# Finding the strain along [001] under uniaxial stress that gives MgS (rock salt) a target minimum direct gap

At what strain along [001] under uniaxial stress does the minimum direct gap of MgS (rock salt) come to 3.66 eV, within 0.01 eV? To find out, we ran PBE calculations in FLEUR MaX-R8.1 at several settings. These calculations start from structures that had already been relaxed with PBEsol. Runs are only possible at the following settings: 0, +1, +2 and +3 %.

Starting from 0 %, the result is 3.83 eV. Since the extreme setting we began with gave a value that was too high, the search could only proceed in one direction. Running +1 % next gave 3.75 eV. A straight line through the last two runs reaches the target at about +2.1 %. The nearest available setting is +2 %, and it gives 3.67 eV. With that, the result sits within the tolerance of the target, and the search closes after three runs.